The question here is which of 11 crystals of three elements has a minimum direct gap of 4.313 eV, within 0.030 eV. The minimum direct gap is calculated for one candidate at a time with r2SCAN+rVV10 in VASP. A prior relaxation with r2SCAN+D3(BJ) provided the crystal structures on which these calculations are based. Already known for every candidate, the mean atomic mass is given in the following table.

| candidate | mean atomic mass (u) |
|---|---|
| HfSnS4 (P2/m) | 71 |
| Ga5InS6 (Cm) | 55 |
| Bi3SbTe6 (Cm) | 151 |
| Ga2SeS (P6_3mc) | 63 |
| CdSnO2 (P2_1/m) | 66 |
| ZrHfS4 (C2/m) | 66 |
| PtSn2S6 (C2/m) | 69 |
| Mo4Se7S (Cm) | 81 |
| WMoS4 (Pmmn) | 68 |
| Sn3Se5S (P31m) | 87 |
| AlB7N8 (Fmm2) | 13 |

Among crystals of three elements, earlier results show that those with a higher mean atomic mass mostly have a smaller minimum direct gap. This guides the choice of the next candidate. The first calculation, for PtSn2S6, yields 1.737 eV. Since the result lies below the target, a crystal with a lower mean atomic mass is taken next: AlB7N8, at 13 u, which gives 4.312 eV. With this value the crystal meets the requirement, and no further candidates need to be calculated.